Which of the crystals of space group I-4m2 that contain arsenic has the wanted maximum atomic spin moment

Which of 9 crystals of space group I-4m2 that contain arsenic reaches a maximum atomic spin moment of 1.026 μB, within 0.100 μB? PBEsol calculations in GPAW test one candidate at a time. The table lists the density of states near the Fermi level of each candidate, as known from earlier calculations.

```
candidate  DOS within 0.2 eV of the Fermi level (states/eV per atom)
BaCoPtAs2                                                       0.71
CaMnFeAs2                                                       0.64
RbMn2AsSe                                                       0.59
SrLiMnAs2                                                       0.35
SrMnNiAs2                                                       0.61
SrMnCuAs2                                                       0.41
SrMnAuAs2                                                       0.27
SrMnAgAs2                                                       0.28
SrVNiAs2                                                        0.50
```

Among crystals of space group I-4m2 that contain arsenic, those whose density of states near the Fermi level is higher have mostly shown a smaller maximum atomic spin moment in earlier results. The search uses this as a guide.

Starting with SrMnCuAs2, the calculated maximum atomic spin moment is 3.250 μB.

To come down, the next choice is CaMnFeAs2, whose density of states near the Fermi level of 0.64 states/eV per atom is higher. It gives 2.091 μB.

This is too high. The next candidate should have a higher density of states near the Fermi level. BaCoPtAs2, at 0.71 states/eV per atom, gives 0.969 μB.

The result meets the target of 1.026 μB, which ends the search with this crystal.